At which strain along [11-20] under uniaxial stress does the uniaxial stress of La (hcp) reach -0.75 GPa, within 0.10 GPa? We answer this with calculations using LDA in CP2K 2026.2. Runs are available at -2.4, -1.2, +1.2 and +2.4 % and at no other settings.

A first calculation at +2.4 % yields 0.84 GPa.

The result is too high, and more stretching needs more tensile stress. Following that, we choose +1.2 % for the next run and obtain 0.41 GPa.

The straight line through our last two points crosses the target near -2.0 %. Running at -2.4 %, the closest setting, gives -0.96 GPa.

One result at -2.4 % is on one side of the target and one at +1.2 % on the other, so we try -1.2 % in between and get -0.44 GPa.

No setting reaches the target within the tolerance. The target of -0.75 GPa lies between the results for the neighbouring settings -2.4 % and -1.2 %, but neither result is close enough. The closest is -2.4 %, with -0.96 GPa. A straight line between the two results reaches the target at about -1.9 %.